Calculations with PBE, performed in Quantum ESPRESSO, are used to locate the strain along [001] under uniaxial stress at which ScGaIn2N4 (Cmmm) has a mean nearest-neighbour distance of 2.220 Å, within 0.001 Å. Within this study, a crystal can be computed at 0, +0.75, +1.5 and +2.25 % only.

The first run, at +1.5 %, gives 2.223 Å. Too high, then, though one run cannot tell which way to adjust. A second run at +2.25 % produces 2.220 Å. That is close enough to the target of 2.220 Å, so the search stops after two runs.